I looked for one of 10 crystals of space group Fd-3m with a band gap of 2.61 eV within 0.10 eV, calculating the candidates one by one with GLLB-SC in GPAW 26.7.0. I should mention that the crystal structures were relaxed beforehand with r2SCAN, not with the method used here.

We already have the mean atomic mass for all of them, as listed here.

```
candidate	mean atomic mass (u)
SnS2	61
CsGaO2	59
SiO2	20
TaAgO3	67
TiO2	27
Si3N4	20
GeSnTe2	112
In2Ge2O7	44
GeO2	35
SnO2	50
```

Past results for crystals of space group Fd-3m show the mean atomic mass and band gap moving in opposite directions for the most part, with a higher mean atomic mass generally meaning a smaller band gap. That shaped the order of the search.

1. For SiO2, the first candidate, the band gap came out as 10.15 eV.
2. That is too high, so the next candidate had a higher mean atomic mass: TaAgO3, at 67 u. It gave 2.63 eV.

This crystal fits the target, so no further candidates needed checking.